Screening crystals of space group Cm by volume per atom

The target is a volume per atom of 24.48 Å³, with a tolerance of 0.70 Å³. There are 12 crystals of space group Cm to choose from. Each volume per atom comes from an r2SCAN+D3(BJ) calculation in the unnamed plane-wave code.

Each candidate has a known mean atomic mass. These values are listed here.

```
candidate     mean atomic mass (u)
TaWMoS6                       72.6
Mo3TeSeS4                     69.2
Ti3TeS5                       47.9
Ga2SiGeO7                     32.0
K4Se5S                        58.3
ScGa2N3                       37.7
BiSb2AsS6                     72.0
AsP3Te6                       93.3
Hg3BiSbS2Cl8                  85.3
AlGa3GeSb2Te                  85.0
GaIn5Se6                      93.1
Bi5SbTe9                     154.3
```

Earlier results for crystals of space group Cm show a trend. Those with a higher mean atomic mass mostly have a larger volume per atom. This trend guides the choice of candidates.

First, Ga2SiGeO7 is calculated. It gives 10.90 Å³. The last result is too low. A higher mean atomic mass should help, so AsP3Te6 (93.3 u) is calculated. It gives 26.97 Å³. A linear estimate from the last two results points to a mean atomic mass near 83.8 u. The closest remaining candidate is AlGa3GeSb2Te (85.0 u). Its result is 27.41 Å³. This goes against the rule of thumb. AlGa3GeSb2Te moved the result away from the target. Factors other than the mean atomic mass play a part. Being above the target, the result points to a crystal with a lower mean atomic mass. For BiSb2AsS6, with 72.0 u, the calculation gives 24.88 Å³. The search is complete after four runs. This crystal meets the target.